# Finding the pressure that gives GeSn (zinc blende) a wanted mean nearest-neighbour distance

Here we search for the pressure that gives GeSn (zinc blende) a mean nearest-neighbour distance of 2.633 Å, within 0.004 Å, using r2SCAN in the unnamed plane-wave code. Only the settings 0, 1.5, 3, 4.5 and 6 GPa are available for runs.

The first run, at 0 GPa, gives 2.654 Å. The value is too high. Since pressure usually brings the atoms closer together, the next setting to try is 1.5 GPa, which gives 2.631 Å.

This is within the tolerance, so the search stops here. An interpolation between the runs puts exactly 2.633 Å at about 1.37 GPa.